Target: an effective hole mass of 0.56 mₑ, within 0.04 mₑ. Candidates: 9 crystals that contain germanium. Method: rev-vdW-DF2 in VASP, one crystal per run.

Earlier calculations give the following values of band gap for the candidates:

```
candidate	structure	band gap (eV)
GeBi2Se4	R3m	0.302
InGe2SbS5	P3m1	0.702
GeSn3Se4	Cmc2_1	0.603
Ge3SnSe4	Cc	0.670
Ge3SnSe4S4	P1	1.166
GeBi3SbS7	P3m1	0.523
GeSn7O8	Cm	1.300
MgGeSn4O6	P4mm	0.766
Ge4TeSe3	P4mm	0.360
```

Earlier results for crystals that contain germanium show that those with a larger band gap mostly have a larger effective hole mass. We use this to guide the choice of the next candidate.

The calculation for GeSn3Se4, our first candidate, returns 0.34 mₑ.

The result falls short, so we pick MgGeSn4O6, with a larger band gap of 0.766 eV. Its result is 1.57 mₑ.

According to a straight line through the two most recent results, the target corresponds to a band gap of about 0.632 eV. The candidate closest to this value is Ge3SnSe4, with 0.670 eV, and it produces 0.46 mₑ.

To bring the value up toward the target, we try a larger band gap. InGe2SbS5, at 0.702 eV, gives 1.22 mₑ.

Result of the search: no match. The values computed so far, read against the search rule, place the required band gap between 0.670 eV and 0.702 eV. None of the candidates we have not yet tried lies in that range. The value for Ge3SnSe4, 0.46 mₑ, was the closest.